Here the biaxial strain in the (010) plane serves as the setting to be tuned. The goal is a density of 6.16 g/cm³ for VSiGe (F222), within 0.01 g/cm³, as calculated with LDA in SIESTA. Only the settings 0, +0.8, +1.6 and +2.4 % are accessible in the calculations.

The first run, at 0 %, gives 6.38 g/cm³. The last result was too high. The correction follows from the fact that stretching a crystal usually lowers its density. The next run was made at +0.8 %. This gave 6.31 g/cm³. A linear estimate from the last two results points to about +2.51 %. The run at +2.4 %, the closest available setting, gives 6.16 g/cm³. This result lies within the tolerance, so the search ends here.